**Screening crystals that contain boron for a set value of minimum optical phonon frequency**

This search runs through 16 crystals that contain boron to find a minimum optical phonon frequency of 67.59 cm⁻¹, allowing 6.00 cm⁻¹. Calculations with PBEsol in the unnamed code are done for one crystal at a time. The table lists the bulk modulus of each candidate, taken from earlier calculations.

| candidate | bulk modulus (GPa) |
|---|---|
| Ca3BPO3 (P6_3/mmc) | 70.1 |
| LaB6 (Pm-3m) | 180.5 |
| InBAsP (Pmm2) | 89.6 |
| WB3 (R-3m) | 300.5 |
| Ti2AlB (P6_3/mmc) | 116.6 |
| Ga4B2Sb3As3 (P3m1) | 67.0 |
| In3BBiAs3 (Amm2) | 54.6 |
| ZrHfB2 (P4/mmm) | 175.1 |
| AlB2SbP2 (P3m1) | 107.1 |
| AlB3As2P2 (R3m) | 120.8 |
| NbB2 (P6/mmm) | 302.2 |
| BaScBO3F2 (P-62c) | 68.2 |
| HfTiB2 (Pmn2_1) | 208.8 |
| InBPN (R3m) | 136.1 |
| B6Sb5P (P31m) | 114.8 |
| In5BN6 (P31m) | 157.6 |

In earlier results for crystals that contain boron, the bulk modulus and the minimum optical phonon frequency mostly rise together: a higher bulk modulus comes with a higher minimum optical phonon frequency. The search uses this. WB3 is calculated first and gives a minimum optical phonon frequency of 190.52 cm⁻¹. To bring the value down, a candidate with a lower bulk modulus is taken: HfTiB2, at 208.8 GPa. The result is 143.77 cm⁻¹. By a linear estimate from the last two results, the target corresponds to a bulk modulus near 59.4 GPa. In3BBiAs3, with 54.6 GPa, is the closest remaining candidate and gives 16.76 cm⁻¹. Joining the last two results by a straight line gives a bulk modulus of about 116.3 GPa for the target. Ti2AlB, whose bulk modulus is 116.6 GPa, is the nearest remaining choice and gives 86.55 cm⁻¹. A straight line through the last two results puts the target at a bulk modulus of about 99.8 GPa. Of the remaining candidates, AlB2SbP2 is nearest, with 107.1 GPa. It gives 93.04 cm⁻¹. The value for AlB2SbP2 went against the rule of thumb, away from the target. This shows that the bulk modulus does not account for everything. The search carries on. A value above the target calls for a lower bulk modulus. The choice is InBAsP, whose bulk modulus is 89.6 GPa, and its result is 73.17 cm⁻¹. This is the crystal sought. The search ends after six runs.